Finding a crystal with a chosen maximum zone-centre phonon frequency without LO shift among crystals of space group Pm that contain palladium

The question here is which of 15 crystals of space group Pm that contain palladium has a maximum zone-centre phonon frequency without LO shift of 271 cm⁻¹, within 9 cm⁻¹. The maximum zone-centre phonon frequency without LO shift is calculated one candidate at a time with PET-OMat-S in UPET. Known values of the mean atomic mass for the candidates are collected in this table.

```
candidate    mean atomic mass (u)
PdPt3Si3Ge                  106.1
Cd3Pd3Sb2                   112.5
Co2Pd2SiGe                   71.9
Au3Pd3Sn2                   143.4
Co2AuPdGe4                   89.0
ZrNb2PdSi4                   62.0
NiPd2PtGe4                   94.6
PdPt3Si2Ge2                 111.6
Ni3PdSi2Sn2                  72.0
Fe2Ni3Pd3                    75.9
CoNiPdPt                    104.8
Co3PdGe4                     71.7
Pd3Pt2IrSi3                 109.5
V2Pd2Si3Ge                   59.0
Pd2SiGe                      78.4
```

In earlier results for crystals of space group Pm that contain palladium, crystals with a higher mean atomic mass were mostly found to have a lower maximum zone-centre phonon frequency without LO shift. This is taken into account when selecting the next candidate.

A first calculation, for Co3PdGe4, yields 292 cm⁻¹.

To bring the value down, we go to a higher mean atomic mass. The candidate Pd2SiGe, at 78.4 u, gives 331 cm⁻¹.

Contrary to the rule of thumb, Pd2SiGe lies further from the target than before. So the mean atomic mass does not decide alone, and we go on. Since the value is too high, the next candidate is NiPd2PtGe4, with a higher mean atomic mass of 94.6 u. Its result is 244 cm⁻¹.

A straight line through the last two results places the target at a mean atomic mass of about 89.6 u. The closest remaining candidate is Co2AuPdGe4 (89.0 u), which gives 263 cm⁻¹.

This crystal therefore meets the requirement, which completes the search.